Finding the biaxial strain in the (001) plane that gives SiGe5N8 (Pm) a chosen density

In this search, the setting that changes is the biaxial strain in the (001) plane, and the goal is a density of 4.75 g/cm³ for SiGe5N8 (Pm), within 0.01 g/cm³. All runs use PET-OMat-S in UPET 0.3.1. It helps to keep in mind that the calculations cover just -0.8, 0, +0.8 and +1.6 %, and nothing beyond these settings.

At +0.8 %, the starting point, the result is 4.79 g/cm³.

It is known that stretching a crystal usually lowers its density. Because the result obtained so far is too high, the next run uses +1.6 %, and it yields 4.75 g/cm³.

This result is within the tolerance, which brings the search to an end.